**Target lattice parameter a for Al6CuPt2 (P-3m1): search over the pressure**

Calculations with r2SCAN in VASP are used to find at which pressure the lattice parameter a of Al6CuPt2 (P-3m1) comes to 4.089 Å, within 0.003 Å. The choice of setting is limited to 0, 2, 4 and 6 GPa.

The search begins at 0 GPa, which gives 4.110 Å. The value so far is too high. Since pressure usually shortens the lattice parameters, the next setting is 2 GPa. It gives 4.088 Å. That is close enough to 4.089 Å. No further runs are needed.